The aim here is to find at which pressure the density of GeSb2Se4 (I-4m2) comes to 6.605 g/cm³, within 0.030 g/cm³. I answer this with PBEsol calculations in Quantum ESPRESSO. Calculations can be carried out only at the following settings: 0, 2, 4, 6 and 8 GPa.

I began at 4 GPa and obtained 6.274 g/cm³. Given that pressure raises the density, and that the value so far was too low, the appropriate next setting was 8 GPa. At this setting I found 6.588 g/cm³. The value at 8 GPa, 6.588 g/cm³, satisfies the target. This required two runs altogether.